**A crystal with a set static permittivity among crystals of space group Cmmm**

The aim is to find, among 11 crystals of space group Cmmm, one with a static permittivity of 14.75, within 0.80. Candidates are calculated one by one with PBE in VASP. Earlier calculations give the band gap of each candidate:

\begin{tabular}{lr}
\hline
candidate & band gap (eV) \\
\hline
CaMgF4 & 6.7 \\
SiGe3O8 & 1.9 \\
Mg3ZnO4 & 3.2 \\
Ba2I2O & 2.6 \\
MgZnF4 & 4.8 \\
Ba2Cl2O & 2.9 \\
HfSnO4 & 2.2 \\
ZrGeO4 & 1.3 \\
ZrSiO4 & 1.4 \\
Ba4SnPbO8 & 1.6 \\
MgHgF4 & 2.1 \\
\hline
\end{tabular}

Within crystals of space group Cmmm, earlier results indicate that the static permittivity is mostly lower where the band gap is larger. This guides which candidate comes next. The first candidate is CaMgF4, with a static permittivity of 6.48. A smaller band gap should raise the result, so MgZnF4 (4.8 eV) follows and gives 6.61. Below the target. Next is Ba2Cl2O, whose band gap is smaller at 2.9 eV, giving 13.02. Drawing a straight line through the two latest points gives a band gap near 2.4 eV, so HfSnO4 (2.2 eV) is next. It gives 17.87. A straight line through the last two results puts the target at a band gap of about 2.7 eV. Of the remaining candidates, Ba2I2O comes nearest, at 2.6 eV, and gives 14.82. Ba2I2O meets the target with 14.82, after five runs.